The question here was which of the 9 crystals of space group C2/m reaches a band gap of 0.647 eV to within 0.100 eV. I used WC in SIESTA 5.4.2 and calculated the candidates one after the other. For each candidate, the mean nearest-neighbour distance is known from earlier calculations, as shown in the following table.

<table>
<tr><th>candidate</th><th>mean nearest-neighbour distance (Å)</th></tr>
<tr><td>Al2O3</td><td>1.796</td></tr>
<tr><td>Co3Bi2P2</td><td>2.329</td></tr>
<tr><td>Hf2TiN3</td><td>2.174</td></tr>
<tr><td>In2O3</td><td>2.108</td></tr>
<tr><td>Ga2O3</td><td>1.879</td></tr>
<tr><td>ZnSiO3</td><td>1.771</td></tr>
<tr><td>AlIn2N3</td><td>2.164</td></tr>
<tr><td>ScInN2</td><td>2.262</td></tr>
<tr><td>Nb5Ag3</td><td>2.648</td></tr>
</table>

I chose the next candidate based on earlier results for crystals of space group C2/m, where a larger mean nearest-neighbour distance usually comes with a smaller band gap. My first calculation was for Ga2O3, with a result of 1.985 eV. Since the result was above the target, I moved to a larger mean nearest-neighbour distance and tried In2O3 (2.108 Å), which gave 0.608 eV. That meets the target of 0.647 eV within the tolerance, so this is the crystal I wanted, found after two runs.